The target is a minimum direct gap of 3.49 eV for Ba2ZrHfO6 (P4/mmm), within 0.01 eV. The setting to vary is the biaxial strain in the (110) plane. Each run uses PBE in Quantum ESPRESSO 7.5. The structures come from an earlier relaxation with PBEsol. We can run the calculation at -2.4, -1.6, -0.8 and 0 % only.

We begin at 0 % and get 3.57 eV. The first value was too high, and it came from an end setting. Only one direction is open. The next run uses −1.6 % and gives 3.49 eV. That is close enough. The search took two runs.